The aim is to find, among 11 crystals that contain osmium, one with a mean nearest-neighbour distance of 2.143 Å (tolerance 0.030 Å). Each candidate is calculated in turn with PET-OMat-S in UPET.

Known values of the mean atomic mass for the candidates:

```
candidate  structure  mean atomic mass (u)
Sr2FeOsO6     P4/mmm                  51.7
HfOsSi         P-62m                 132.3
MgTiOs2C4       P4mm                  62.6
LuYMgOs        F-43m                 119.6
Co5Os            R32                  80.8
RuOs         WC type                 145.6
OsRe3          Pm-3n                 187.2
OsSbS         P2_1/c                 114.7
Al2Os           Immm                  81.4
Co4OsN4        P-43m                  53.6
OsO3       ReO3 type                  59.6
```

For crystals that contain osmium, earlier results mostly pair a higher mean atomic mass with a larger mean nearest-neighbour distance, and this guides the search.

1. The first candidate is OsSbS, with a mean nearest-neighbour distance of 2.444 Å.
2. Since the value is too high, we pick Co5Os with its lower mean atomic mass (80.8 u) and obtain 2.488 Å.
3. The result for Co5Os moved away from the target, against the rule of thumb, so the mean atomic mass is not all that counts. The search continues. Since the value is too high, we pick Sr2FeOsO6 with its lower mean atomic mass (51.7 u) and obtain 2.131 Å.

The result is within tolerance, so this is the crystal sought, and the search ends after three runs.